### Searching among crystals of space group Cm for a target volume per atom

We screen 11 crystals of space group Cm for a volume per atom of 20.177 Å³, allowing 0.600 Å³, with sequential PET-OMat-S calculations in UPET. For every candidate, the mean atomic mass is already known and appears in the table below.

```
candidate	mean atomic mass (u)
Al4As2PN	37.84
Al2Ga3Sb3As2	77.83
Ti3WSi8	46.01
Al2InB3SbAs5	58.13
Zn3GeO4	41.60
MnCo2NiB2	42.19
Al3AsP2	36.30
In5BP6	64.23
Ta2NbSbO10	52.61
Al3GaIn4N8	45.13
Zn2CdHg3Te3S3	110.33
```

In earlier results for crystals of space group Cm, crystals with a higher mean atomic mass mostly show a larger volume per atom. The search relies on this trend. The search begins with In5BP6, which yields 23.278 Å³. The result lies above the target, which points to Al2InB3SbAs5 with its lower mean atomic mass of 58.13 u. It yields 20.274 Å³. The value matches the target of 20.177 Å³ within the tolerance, so this crystal ends the search after two runs.